Task: find which of 15 crystals that contain vanadium has a formation energy of -2.8355 eV/atom, within 0.1000 eV/atom. Formation energy calculated one candidate at a time with PBEsol in VASP 6.6.1.

Candidates with their known mean atomic mass:

| candidate | structure | mean atomic mass (u) |
|---|---|---|
| ZrHfTi4V2Si8 | Cmmm | 49.2 |
| V2SbAsO8 | P1 | 35.5 |
| VBO4 | Cmmm | 21.0 |
| Ta2NbVC4 | Pmm2 | 69.2 |
| Ti2NbVPdSi3 | Pmmm | 53.8 |
| Ba6VSiO10 | I-42m | 59.1 |
| V3Pt | Pm-3n | 87.0 |
| ScNb2VO8 | C222 | 34.1 |
| V2NiMoSi2 | R3m | 52.1 |
| TaV3O8 | Amm2 | 38.5 |
| HfVCN | I-4m2 | 63.9 |
| TiNb2VO8 | Cm | 34.4 |
| V4ZnC3 | P6_3/mmc | 38.1 |
| TaVWC3 | P3m1 | 75.3 |
| VBi2SbO8 | I-4 | 59.9 |

The choice of candidates relies on earlier results for crystals that contain vanadium, in which a higher mean atomic mass has mostly come with a higher formation energy. Start with HfVCN: -1.0926 eV/atom. Above target. The next candidate, TiNb2VO8, has a lower mean atomic mass of 34.4 u and returns -2.7163 eV/atom. Estimate by straight line: mean atomic mass ≈ 32.2 u. Next ScNb2VO8 (34.1 u): -2.8463 eV/atom. This is the crystal sought. Search closed.